# Finding the share of P replaced by As that gives Mg2GeSnP4 (I-4) the wanted band gap

At which share of P replaced by As does the band gap of Mg2GeSnP4 (I-4) reach 1.855 eV, within 0.040 eV? To answer this, we ran r2SCAN calculations in the unnamed plane-wave code. Keep in mind that results exist only at 0, 25, 50, 75 and 100 %.

A first calculation at 100 % comes out at 1.105 eV. At the end of the range, the first run gave a value that is too low. That leaves settings on one side only. Next is 75 %, which gives 1.313 eV. A linear estimate from the last two runs points to about 10 %. We use 0 %, the closest setting available, and get 1.878 eV. It is within the tolerance, so the search is done after three runs.